The question is which of 12 crystals that contain fluorine has a maximum zone-centre phonon frequency without LO shift of 611.99 cm⁻¹, within 10.00 cm⁻¹. The maximum zone-centre phonon frequency without LO shift is calculated with PBE in Quantum ESPRESSO 7.5, one candidate at a time. For each candidate, the table gives the mean atomic mass, which is known in advance.

<table>
<tr><th>candidate</th><th>structure</th><th>mean atomic mass (u)</th></tr>
<tr><td>ZnF2</td><td>rutile</td><td>34</td></tr>
<tr><td>RbAsF6</td><td>R-3</td><td>34</td></tr>
<tr><td>Rb2SnF6</td><td>P-3m1</td><td>45</td></tr>
<tr><td>MgF2</td><td>Imma</td><td>21</td></tr>
<tr><td>RbKGeF6</td><td>P3m1</td><td>35</td></tr>
<tr><td>LiAgF2</td><td>P3m1</td><td>38</td></tr>
<tr><td>BaF2</td><td>fluorite</td><td>58</td></tr>
<tr><td>BaSrF4</td><td>R-3m</td><td>50</td></tr>
<tr><td>KYF4</td><td>R-3m</td><td>34</td></tr>
<tr><td>Mg3PbF8</td><td>Pm-3m</td><td>36</td></tr>
<tr><td>Li2NbF6</td><td>P-31m</td><td>25</td></tr>
<tr><td>KInF4</td><td>I-4m2</td><td>38</td></tr>
</table>

The choice is guided by earlier results for crystals that contain fluorine, in which the maximum zone-centre phonon frequency without LO shift mostly falls as the mean atomic mass rises.

The search opens with KInF4, for which the result is 492.19 cm⁻¹.

Since the result lies below the target, the next candidate should have a lower mean atomic mass. The crystal Li2NbF6, with 25 u, gives 568.72 cm⁻¹.

As the result is too low, the search moves to a lower mean atomic mass and takes MgF2 (21 u), which comes out at 613.50 cm⁻¹.

This result lies within the tolerance, and the crystal is the one sought.